# Screening crystals that contain aluminium for a target mean nearest-neighbour distance

Which of 13 crystals that contain aluminium has a mean nearest-neighbour distance of 2.388 Å, to within 0.030 Å? The mean nearest-neighbour distance is calculated with PET-MAD-S 1.6 in UPET, one candidate at a time. We start from the following table, which gives the known mean atomic mass of each candidate.

```
candidate     structure  mean atomic mass (u)
AlInBAs3             Cm                 62.90
Al3P2N             Imm2                 26.15
AlMoSi           P3_212                 50.34
Mg5AlIn            C2/m                 37.62
ScAl2InN4          R-3m                 33.72
AlGaAsP      I2_12_12_1                 50.65
Zn2Al3InO8         R-3m                 32.47
Al5CoNi4         P4/mmm                 42.86
Al4AsP3           P-4m2                 34.47
AlIn3Sb3N           R3m                 93.84
Al2Ga3Sb3P2        Imm2                 69.04
Al4CoRu3          Im-3m                 58.76
AlH3               Cmcm                  7.50
```

In earlier results for crystals that contain aluminium, those with a higher mean atomic mass have mostly had a larger mean nearest-neighbour distance, so we choose candidates with this in mind. For the first candidate, AlMoSi, we obtain a mean nearest-neighbour distance of 2.597 Å. Too high, so a lower mean atomic mass is wanted. We take Al4AsP3 (34.47 u), which yields 2.387 Å. This crystal is therefore the one we wanted, found after two runs.